Question: which of the 9 crystals that contain magnesium has a minimum direct gap of 2.67 eV, within 0.08 eV? The minimum direct gap is calculated with rSCAN in VASP, one candidate at a time. Before these calculations, the structures had been relaxed with PBE. Each candidate, with its mean atomic mass, which is already known:

```
candidate          mean atomic mass (u)
MgZn2O3 (P3m1)                     33.8
MgGa4CdO8 (F-43m)                  38.8
MgAl4CdO8 (F-43m)                  26.6
Mg3ZnO4 (Imm2)                     25.3
MgIn4CdO8 (F-43m)                  51.7
Mg2GeSnO6 (R3)                     33.6
MgCdSeS (P3m1)                     61.9
MgSnO3 (C2/m)                      38.2
MgSnSeS (R3m)                      63.5
```

Among crystals that contain magnesium, a higher mean atomic mass has mostly gone with a smaller minimum direct gap in earlier results. The choice of candidate follows this trend.

Starting with Mg2GeSnO6, the minimum direct gap comes out as 3.71 eV. Too high. Next candidate, higher in mean atomic mass: MgIn4CdO8 (51.7 u), with 1.89 eV. Too low, so a crystal with a lower mean atomic mass is next: MgGa4CdO8, with mean atomic mass 38.8 u. It gives 2.68 eV. This crystal is the one sought, and the search ends.